### Search among crystals of space group R-3m for a given maximum zone-centre phonon frequency without LO shift

This experiment searches 12 crystals of space group R-3m for a maximum zone-centre phonon frequency without LO shift of 402.19 cm⁻¹, with a tolerance of 10.00 cm⁻¹. The maximum zone-centre phonon frequency without LO shift of each candidate is obtained separately with MACE-MPA-0 in MACE 0.3.16. The table below lists the bulk modulus of each candidate, taken from earlier calculations.

```json
[
  {"candidate": "ScIn3Cd2O8", "bulk modulus (GPa)": 128},
  {"candidate": "Zr2Hf2NbO10", "bulk modulus (GPa)": 251},
  {"candidate": "Zr5As3C2", "bulk modulus (GPa)": 151},
  {"candidate": "Eu2ZnAl3", "bulk modulus (GPa)": 52},
  {"candidate": "FeNiSi4", "bulk modulus (GPa)": 147},
  {"candidate": "Ti3NO3", "bulk modulus (GPa)": 183},
  {"candidate": "HfCrC2", "bulk modulus (GPa)": 268},
  {"candidate": "ScAuS2", "bulk modulus (GPa)": 72},
  {"candidate": "Ca8ZnCdO10", "bulk modulus (GPa)": 111},
  {"candidate": "AuSbO2", "bulk modulus (GPa)": 74},
  {"candidate": "Hf3V2N5", "bulk modulus (GPa)": 241},
  {"candidate": "TiSi5N8", "bulk modulus (GPa)": 294}
]
```

Within crystals of space group R-3m, the bulk modulus and the maximum zone-centre phonon frequency without LO shift have so far tended to rise together, those with a higher bulk modulus mostly having a higher maximum zone-centre phonon frequency without LO shift. This informs the selection.

First to be calculated is TiSi5N8, with 892.27 cm⁻¹. The result exceeds the target. The next candidate therefore has a lower bulk modulus: Eu2ZnAl3 (52 GPa), which gives 264.80 cm⁻¹. Estimate (straight line through the last two results): bulk modulus about 105 GPa. Nearest remaining: Ca8ZnCdO10 (111 GPa). Result: 516.76 cm⁻¹. Linear estimate from the last two results: a bulk modulus of about 84 GPa. The closest candidate left is AuSbO2, at 74 GPa, which gives 451.22 cm⁻¹. Above target. Next: ScAuS2, lower bulk modulus (72 GPa). Result: 400.89 cm⁻¹. This is the crystal that was sought, and the search ends.